**Finding the biaxial strain in the (110) plane that gives AlPt3 (Cu3Au type) a desired volume per atom**

Using VASP 6.6.1 with PBEsol, we looked for the biaxial strain in the (110) plane at which AlPt3 (Cu3Au type) attains a volume per atom of 14.530 Å³, accepting results within 0.030 Å³. Runs are available at -1.6, -0.8, 0, +0.8 and +1.6 % and at no other settings.

At -1.6 %, the starting point, the result is 14.278 Å³.

The value so far is too low. Since stretching a crystal usually gives it more volume, the next run moved to 0 %, which gave 14.522 Å³. This meets the target of 14.530 Å³ within the tolerance, which concludes the search.